To find the pressure that brings the lattice parameter c of Bi3Sb2Te5 (R-3m) to 42.9215 Å (within 0.3000 Å), I ran a series of PBEsol calculations with VASP. The settings available are 0, 1.5, 3, 4.5 and 6 GPa. No other values can be run.

Starting at 3 GPa, the run gives 45.7982 Å. At this point the result is too high. The physics helps here: pressure usually shortens the lattice parameters. So 6 GPa is the sensible next step, and it returns 42.7265 Å. That is within the tolerance, so the search stops here.